Aim: find the biaxial strain in the (001) plane at which SrCaAl4Si4 (P2/m) has a volume per atom of 21.77 Å³, within 0.05 Å³. The runs use RPBE in SIESTA 5.4.2. We can run at -3, -2, -1 and 0 % and at no other settings.

Starting at 0 %, the result is 22.42 Å³. -2 % was chosen next because stretching a crystal usually gives it more volume and the last value was too high. It comes out at 21.74 Å³. This is within tolerance, so the answer is -2 %, giving 21.74 Å³ against a target of 21.77 Å³. In all, two runs were needed. An interpolation between the runs suggests that 21.77 Å³ itself would come at roughly -1.91 %.